## Which of the crystals of space group Pnnm has the wanted shear modulus

The shear modulus is to be 32 GPa, within 4 GPa, for one of 8 crystals of space group Pnnm. Candidates are calculated singly with PBE, using the unnamed plane-wave code. We begin with the volume per atom of each candidate, known from earlier calculations.

| candidate | volume per atom (Å³) |
|---|---|
| OsAs2 | 17.4 |
| RuP2 | 14.7 |
| La4N2O3 | 17.8 |
| FeAs2 | 15.3 |
| La4Se3N2 | 26.3 |
| RuAs2 | 17.2 |
| RuSb2 | 21.9 |
| La4Te3N2 | 30.3 |

For crystals of space group Pnnm, earlier results show the shear modulus is mostly lower where the volume per atom is larger. That points the way. The calculation for La4Te3N2, taken first, gives 26 GPa. Too low. We therefore take RuSb2, whose volume per atom is smaller (21.9 Å³), and obtain 78 GPa. Too high. We therefore take La4Se3N2, whose volume per atom is larger (26.3 Å³), and obtain 30 GPa. This is the crystal we were looking for, so the search ends here.